The biaxial strain in the (100) plane at which the density of BeCl2 (Ibam) reaches 2.10 g/cm³, within 0.01 g/cm³, was determined by calculations with r2SCAN+D3(BJ) in VASP 6.6.1. The answer has to be looked for among -2, -1, 0, +1 and +2 %, since runs are possible at these settings only.

The search was started at 0 %, where 2.05 g/cm³ was obtained. Because the result so far was too low and stretching a crystal usually lowers its density, -2 % was chosen next. It gave 2.10 g/cm³. The target of 2.10 g/cm³ is met within the tolerance, so no further runs were needed.